A longitudinal speed of sound of 10.60 km/s, within 0.20 km/s, is the target. The 13 candidates are crystals that contain aluminium, and each is calculated individually with PBEsol in the unnamed plane-wave code.

For each candidate, the mean nearest-neighbour distance is available from earlier calculations. The table that follows gives these values.

```
candidate   structure  mean nearest-neighbour distance (Å)
Al3Ga3AsP5         Cm                                2.367
AlIn3N4          R-3m                                2.232
Al2Ga4PN5          C2                                1.970
Li3Al2GaO6       C2/m                                1.966
KNaAl2Te4        I422                                2.841
Al4AsP3          Amm2                                2.379
ZrAl6W         P4/mmm                                2.723
SrAl2Ge2O8        P-3                                1.801
AlHO2            Pa-3                                1.379
AlPt7           Fm-3m                                2.758
AlGa4InP6          R3                                2.370
Mg2AlAgSe4      I-42m                                2.468
Al5GaAs3N3       P3m1                                2.066
```

Earlier results for crystals that contain aluminium show that those with a larger mean nearest-neighbour distance mostly have a lower longitudinal speed of sound. This guides the choice of candidates. The first candidate is Al3Ga3AsP5. Its longitudinal speed of sound comes out as 6.50 km/s. A result that is too low calls for a smaller mean nearest-neighbour distance. The candidate AlHO2 has 1.379 Å. It yields 10.68 km/s. This value is within the tolerance. The search thus ends after two runs with this crystal.